The question is at which biaxial strain in the (010) plane the minimum direct gap of Mg2Zn3O5 (Imm2) reaches 1.348 eV, within 0.004 eV. I answered it with PBEsol calculations in VASP. The choice is limited to 0, +1.2, +2.4 and +3.6 %, so any answer has to be one of those.

A first calculation at 0 % comes out at 1.356 eV.
Too high on the first try, and that try was already at one end of the range. So the remaining candidates all lie on one side, and the next run uses +2.4 %, giving 1.326 eV.
The linear estimate through the last two runs is about +0.6 %. Running the nearest setting, +1.2 %, gives 1.345 eV.
That meets the target within the tolerance, and the search ends here.